The target is a Debye temperature of 443 K, with a tolerance of 6 K, among 11 crystals of the Cu3Au type. Each candidate is calculated in turn with SevenNet-l3i5 in SevenNet. For each candidate, the mean nearest-neighbour distance is already known from earlier calculations:

| candidate | mean nearest-neighbour distance (Å) |
|---|---|
| Cu3Pt | 2.6331 |
| Ni3Sn | 2.6343 |
| FeCo3 | 2.5091 |
| GaPt3 | 2.7900 |
| VZn3 | 2.7100 |
| Fe3Sb | 2.6815 |
| Ni3Ir | 2.5444 |
| TiNi3 | 2.5501 |
| TiPd3 | 2.7784 |
| Ni3Sb | 2.6335 |
| TiPt3 | 2.7940 |

For crystals of the Cu3Au type, earlier results suggest that the Debye temperature is mostly lower where the mean nearest-neighbour distance is larger. Candidates are chosen with this in mind.

Starting with Fe3Sb, the calculation gives 289 K. Since the value is below the target, a candidate with a smaller mean nearest-neighbour distance is chosen: Ni3Ir, at 2.5444 Å. Its result is 398 K. The result falls short of the target. Moving to a smaller mean nearest-neighbour distance, the next candidate is FeCo3 (2.5091 Å), which gives 439 K. FeCo3 meets the target with 439 K, close enough to 443 K, after three runs.